## Screening crystals of space group I-4 that contain oxygen for a target Young's modulus

Search among 13 crystals of space group I-4 that contain oxygen for a Young's modulus of 200.00 GPa (tolerance 7.00 GPa). Each candidate run separately, PBEsol in GPAW 26.7.0. Earlier calculations give the following formation energy for the candidates.

| candidate | formation energy (eV/atom) |
|---|---|
| YTaGe2O8 | -2.4783 |
| BaSrHfTiO6 | -3.2932 |
| SrMo2PbO8 | -2.2264 |
| WMoPb2O8 | -1.8895 |
| BaSrMo2O8 | -2.5882 |
| YTaSiGeO8 | -2.7262 |
| AlAsO4 | -1.9470 |
| BPO4 | -2.3489 |
| Ba2WTeO8 | -2.2412 |
| Sr2WMoO8 | -2.6553 |
| BSbO4 | -1.6780 |
| AlNO4 | -1.1029 |
| AlPO4 | -2.6225 |

For crystals of space group I-4 that contain oxygen, earlier results give a trend: where the formation energy is higher, the Young's modulus is mostly lower. The choice of candidates follows this.

BPO4 first. Result 131.85 GPa.

This is too low, so the next candidate has a lower formation energy: YTaSiGeO8, with -2.7262 eV/atom. It gives 203.23 GPa.

This crystal fits. No further candidates checked.